Finding the biaxial strain in the (0001) plane at which Zn (hcp) reaches a target basal-plane Drude plasma energy

We search for the biaxial strain in the (0001) plane at which the basal-plane Drude plasma energy of Zn (hcp) equals 8.579 eV within 0.004 eV, using PBEsol in the unnamed code. Runs can only be done at -1, 0, +1 and +2 %. Nothing in between is available.

The search begins at 0 %, with a result of 8.742 eV.

With the value too high and no trend from one run, the next calculation at +2 % gives 8.581 eV.

This meets the tolerance, which ends the search after two runs.